Search among point defects in crystals that contain bismuth for a target change in volume per atom

The question is which of 12 point defects in crystals that contain bismuth has a change in volume per atom of -0.71 %, within 0.10 %. The change in volume per atom is calculated for one candidate at a time with LDA in CP2K 2026.2.

For reference, distance to the site's neighbours is listed below for all candidates, taken from calculations made earlier.

| candidate | crystal structure | defect | mean distance to neighbours (Å) |
|---|---|---|---|
| Ge2BiSbTe5 | Cm | Pb-doped, cell of 36 atoms | 3.12 |
| AlIn3BiAs3 | Amm2 | Si-doped, cell of 32 atoms | 2.51 |
| GeBi2Sb2Te7 | P3m1 | Sn-doped, cell of 36 atoms | 3.10 |
| BiSBr | Pnma | Cl-doped, cell of 24 atoms | 2.90 |
| BiSb3Te5Se | R3m | I-doped, cell of 30 atoms | 3.19 |
| BiIO | P4/nmm | Ti-doped, cell of 24 atoms | 1.97 |
| Bi4Se3 | R-3m | Te-doped, cell of 28 atoms | 3.03 |
| BiSb3Te4Se2 | R3m | 11.1% Sn | 3.05 |
| Bi5SbTe3Se3 | P3m1 | 6.67% Co | 2.51 |
| Bi2Sb4Te9 | P-1 | I-doped, cell of 30 atoms | 3.22 |
| Bi2Se3 | R-3m | Sb-doped, cell of 35 atoms | 2.98 |
| InBi | zinc blende | Sn-doped, cell of 32 atoms | 2.90 |

Previous calculations on point defects in crystals that contain bismuth mostly show a larger change in volume per atom for those with a larger distance to the site's neighbours. The search was guided accordingly.

Si-doped AlIn3BiAs3 is calculated first, and its change in volume per atom comes out as -2.34 %. The value lies below the target, and a candidate with a larger distance to the site's neighbours is taken: Sb-doped Bi2Se3 (2.98 Å), which gives 0.24 %. The result is above the target. Cl-doped BiSBr, whose distance to the site's neighbours is smaller (2.90 Å), is calculated next, and -0.66 % is obtained. This crystal matches the target of -0.71 % within the tolerance and is taken as the result of the search.